**Target net spin moment per atom among crystals that contain cobalt**

Among 12 crystals that contain cobalt, one with a net spin moment per atom of 1.333 μB ± 0.040 μB is to be found. PBEsol calculations in GPAW 26.7.0 are made for one candidate at a time.

For reference, density of states near the Fermi level is listed below for all candidates, taken from calculations made earlier.

| candidate | structure | DOS within 0.2 eV of the Fermi level (states/eV per atom) |
|---|---|---|
| Ti3Co3SiGe2 | P-62m | 0.8 |
| MnCoNiPt | Pmmm | 1.1 |
| AlCo2Rh | Immm | 1.0 |
| Co2Rh | I4/mcm | 1.2 |
| Co3Pt2Re3 | P-6m2 | 1.0 |
| CoMoGe | P-62m | 1.0 |
| AlCoNiRu | F-43m | 1.0 |
| FeCo3B4 | Cm | 0.5 |
| Al4Co2NiIr | Pmm2 | 0.5 |
| MgCoO2 | R-3m | 0.7 |
| In3Co4Au | P-6m2 | 1.1 |
| MnCo2Ni4Pd | P-4m2 | 1.4 |

For crystals that contain cobalt, earlier results indicate that the net spin moment per atom is mostly larger when the density of states near the Fermi level is higher. This trend was applied when selecting candidates. A first calculation for AlCo2Rh yields 0.882 μB. Since the value is too low, a higher density of states near the Fermi level is looked for. Co2Rh (1.2 states/eV per atom) is chosen and gives 1.348 μB. Since the result lies within the tolerance of the target, the search among the crystals is ended here, after two runs.